Runs with PBE in Quantum ESPRESSO 7.5 are used to locate the biaxial strain in the (010) plane at which the minimum direct gap of SnSiO4 (Cmmm) equals 1.62 eV, within 0.04 eV. Available settings for the runs: 0, +1, +2 and +3 %. No other values can be run.

Starting at +3 %, the result is 1.15 eV. The starting setting was the end of the available range, and its value was too low. The search can move in one direction only. Next: +1 %, giving 1.62 eV. That meets the target 1.62 eV within tolerance. Search stopped after two runs.